The search is among 9 crystals that contain germanium. The target is an elastic constant C11 of 179 GPa, within 8 GPa. Calculations are made singly, with MACE-MPA-0 in MACE. Values of volume per atom from earlier calculations are available for all candidates. They are shown here.

| candidate | structure | volume per atom (Å³) |
|---|---|---|
| ScRe6Ge6 | P6/mmm | 16.0 |
| Si2Ge5Sn3 | R3m | 25.9 |
| Co3Mo3SiGe2 | P-6 | 13.0 |
| Ti3V3Si2Ge | P-62m | 14.6 |
| TiCo6SiGe5 | P6mm | 12.9 |
| TiTaGe2 | R-3m | 17.3 |
| Si8Ge7C | F-43m | 20.3 |
| GePbO4 | I4_1md | 12.3 |
| ZrHfGeSnO8 | I-4 | 11.3 |

Earlier results for crystals that contain germanium show that those with a larger volume per atom mostly have a lower elastic constant C11. This is used to guide the choice.

First, ZrHfGeSnO8 is calculated. The result is 296 GPa. Too high a value is found. Next comes TiTaGe2, whose volume per atom is larger, at 17.3 Å³. The result is 223 GPa. The last two results are joined by a straight line. It meets the target near a volume per atom of 20.9 Å³. So Si8Ge7C is taken, at 20.3 Å³, and gives 101 GPa. Among the untried candidates, none has a volume per atom between 17.3 Å³ and 20.3 Å³. This interval is where the wanted crystal is expected, given the results so far and the search rule. The search is therefore ended without a hit. The closest value was 223 GPa, for TiTaGe2.